We want the band gap of CaBHO3 (P2_1/c) to come to 4.87 eV, give or take 0.01 eV, by changing the biaxial strain in the (001) plane. Each run is a calculation with PBE in CP2K 2026.2. Only the following settings are available for runs: -2, -1, 0, +1 and +2 %.

The run at 0 % comes first and gives 4.94 eV. The first value lies above the target. To learn which way to move, we add a run at −1 %, giving 4.98 eV. Drawing a straight line through the last two results, we expect the target near +1.8 %. We run at +2 %, the closest setting available, and obtain 4.87 eV. We have reached the target of 4.87 eV within the tolerance, which ends the search.